We want to find the pressure at which YGaN2 (P-4m2) has a lattice parameter a of 3.435 Å, with a tolerance of 0.003 Å. To do this, we run r2SCAN calculations in VASP at several settings. Runs were not possible at arbitrary settings. We could use 0, 2.5, 5 and 7.5 GPa and no others.

At 2.5 GPa, the starting point, the calculation yields 3.454 Å.

The result so far is too high. Since pressure usually shortens the lattice parameters, the next setting should lie on the side that corrects this, so we ran 5 GPa, which gave 3.437 Å. That is close enough to the target of 3.435 Å, and no further runs were needed. In total the search took two runs.